Let's find which strain along [100] under uniaxial stress brings the mean nearest-neighbour distance of NbVO4 (Cmmm) to 1.959 Å, within 0.001 Å. The calculations use PBEsol in VASP 6.6.1. Runs exist for -4.5, -3, -1.5 and 0 %. Those are the only settings we can pick from.

So first we try 0 %. That gives 1.972 Å.
The current value is too high. It is known that stretching a crystal usually moves its atoms apart. Following that, the next setting is -1.5 %, with a result of 1.965 Å.
A linear estimate from the last two points puts the target near -2.8 %. So we go to -3 %, the closest available setting, and get 1.959 Å.
This is close enough to the target of 1.959 Å, and we can stop.